This search covers 13 crystals that contain arsenic. The target is a band gap of 0.4 eV, within 0.1 eV, calculated with LAK in VASP for one candidate at a time. Before these calculations, the structures were relaxed with PBE, which is not the method used here. The table below gives the known mean atomic mass of every candidate.

| candidate | mean atomic mass (u) |
|---|---|
| CdAs (Pbca) | 93.7 |
| Ca8SbAsP2I4 (P-1) | 67.9 |
| FeSbAs (Pmn2_1) | 84.2 |
| VBi2AsO8 (I-4) | 56.0 |
| LaOs4As12 (Im-3) | 105.8 |
| AlInAsP (P3m1) | 61.9 |
| Li2Zn2AsP (R3m) | 41.8 |
| Al2GaAs2P (Imm2) | 50.8 |
| Fe2PbAs2H2O10 (C2/m) | 37.1 |
| CaIn2AsP (P6_3mc) | 75.1 |
| Mn2NiAuAs2 (R3m) | 85.9 |
| AlGaIn6Sb4As4 (Pm) | 98.3 |
| Ga4BiAs3 (P-4m2) | 89.1 |

For crystals that contain arsenic, previous results indicate that the band gap is mostly smaller where the mean atomic mass is higher. Candidates are chosen accordingly.

The calculation for CaIn2AsP, the first candidate, gives a band gap of 0.8 eV.

The value lies above the target. The next candidate has a higher mean atomic mass: FeSbAs, at 84.2 u, which gives 0.4 eV.

This crystal is the one sought, and the search ends here.